### Identifying, among elemental crystals, a crystal of given density of states at the Fermi level

Which of 12 elemental crystals has a density of states at the Fermi level of 1.205 states/eV per atom, within 0.060 states/eV per atom, is determined by calculating the density of states at the Fermi level of one candidate at a time with LDA in VASP.

The table below lists the mean nearest-neighbour distance of each candidate, taken from earlier calculations.

| candidate | structure | mean nearest-neighbour distance (Å) |
|---|---|---|
| Al | fcc | 2.821 |
| Ir | fcc | 2.704 |
| Fe | bcc | 2.382 |
| Al | I4/mmm | 2.760 |
| Al | Cmcm | 2.758 |
| Rh | fcc | 2.656 |
| Ru | bcc | 2.596 |
| Cu | P6_3/mmc | 2.492 |
| W | bcc | 2.721 |
| Al | hcp | 2.806 |
| Ni | bcc | 2.355 |
| Ag | bcc | 2.758 |

Within elemental crystals, earlier results associate a larger mean nearest-neighbour distance mostly with a lower density of states at the Fermi level, which guides the choice. The first candidate is Ir, with a calculated density of states at the Fermi level of 0.906 states/eV per atom. The result is too low. The next candidate therefore has a smaller mean nearest-neighbour distance: Ru, at 2.596 Å, which gives 1.876 states/eV per atom. A linear estimate from the last two results puts the target near a mean nearest-neighbour distance of 2.671 Å. The nearest remaining candidate is Rh (2.656 Å), which yields 1.219 states/eV per atom. The value is within the tolerance of the target, so this is the crystal that was looked for, and three runs were needed.